## How the share of Fe replaced by Mn sets the density of states near the Fermi level of Fe6CoPt (P4/mmm)

Our target is a density of states near the Fermi level of 1.01 states/eV per atom for Fe6CoPt (P4/mmm), within 0.01 states/eV per atom, and the setting to vary is the share of Fe replaced by Mn. Each run is a PBEsol calculation in VASP. Only certain settings are open to the calculations here, namely 0, 4.17, 8.33 and 16.67 %.

Starting at 0 %, we obtain 0.79 states/eV per atom. The search began at an extreme setting, and the result came out too low. That leaves settings on one side only. Trying 8.33 % next gives 0.89 states/eV per atom. A linear estimate from the last two runs points to roughly 18.3 %, so the next run is at 16.67 %, the nearest available, giving 1.01 states/eV per atom. Close enough to the target of 1.01 states/eV per atom, that result ends the search.

Here, for completeness, are all the calculations in the order they were done.

\begin{tabular}{lr}
\hline
share replaced (\%) & DOS within 0.4 eV of the Fermi level (states/eV per atom) \\
\hline
0 & 0.79 \\
8.33 & 0.89 \\
16.67 & 1.01 \\
\hline
\end{tabular}